# Crystals that contain gold with a given minimum direct gap

This entry searches 12 crystals that contain gold for a minimum direct gap of 2.7 eV within 0.1 eV. Each candidate is calculated in turn with PBE+D3(BJ) in CP2K. The table lists the mean nearest-neighbour distance of every candidate, taken from earlier calculations.

```
candidate,mean nearest-neighbour distance (Å)
CsAuF2 (R-3m),2.6679
NaAuF4 (I4/mcm),2.0474
K3AuO (Pm-3m),2.8227
AuBiCl4 (Cmmm),2.6895
AgAuF4 (I4/mcm),2.0697
KNa2AuO2 (I4mm),2.2099
AuBr (I4_1/amd),2.4494
AuBiF4 (Cmmm),2.3157
AuBiBr4 (Cmmm),2.8213
K4AgAuBi2 (C2/m),3.1803
KAuF4 (I4/mcm),2.0883
AuBiH4O4 (P2/m),1.2308
```

In earlier results for crystals that contain gold, those whose mean nearest-neighbour distance is larger mostly have a smaller minimum direct gap. The selection follows this rule, restricted to crystals that contain gold.

Starting with AgAuF4, the calculated minimum direct gap is 1.0 eV. Below target, so a smaller mean nearest-neighbour distance is needed. AuBiH4O4, at 1.2308 Å, gives 2.7 eV. With this result the crystal meets the target of 2.7 eV, after two runs in all.